## Searching crystals of space group Cm for a wanted mean nearest-neighbour distance

We look for a mean nearest-neighbour distance of 2.42 Å, to within 0.04 Å, among 10 crystals of space group Cm, calculating the candidates one by one with PBE in VASP.

The mean atomic mass of each candidate is already known and is listed below.

| candidate | mean atomic mass (u) |
|---|---|
| In5Sb2As3 | 104.24 |
| HfTa2Nb4N7 | 72.15 |
| ScAl2GaO6 | 26.46 |
| Nb2MoSi4Ge2 | 59.93 |
| Si6GeSn | 44.98 |
| K4P3I3 | 63.00 |
| TaSi4C5 | 35.33 |
| ZrSi2SnO8 | 32.84 |
| Mg6Sb3As | 58.60 |
| Ga5AsP3N | 53.05 |

For crystals of space group Cm, earlier results suggest that the mean nearest-neighbour distance is mostly larger where the mean atomic mass is higher. We let this guide the search.

The first candidate is Mg6Sb3As, and its mean nearest-neighbour distance comes out as 2.80 Å. The result is above the target, so we pick a crystal with a lower mean atomic mass. TaSi4C5, at 35.33 u, gives 1.92 Å. A straight line through the last two results puts the target at a mean atomic mass of about 48.55 u. Of the candidates left, Si6GeSn comes nearest (44.98 u), and it gives 2.40 Å. With this result inside the tolerance, the search has found its crystal after three runs.